The task is to find the pressure that gives GaIn5As6 (P-4m2) a lattice parameter c of 17.7815 Å, to within 0.0070 Å. The lattice parameter c is calculated with LDA in GPAW 26.7.0. The settings open to calculation are 0, 0.5, 1 and 1.5 GPa.

The search starts at 0 GPa, where the value is 17.8709 Å. The current value is too high. Since pressure usually shortens the lattice parameters, the setting should move accordingly. The next run uses 1 GPa. Its value is 17.7802 Å. The result falls within the tolerance around the target. The search is complete after two runs. An interpolation between the runs places the exact value of 17.7815 Å near 0.986 GPa.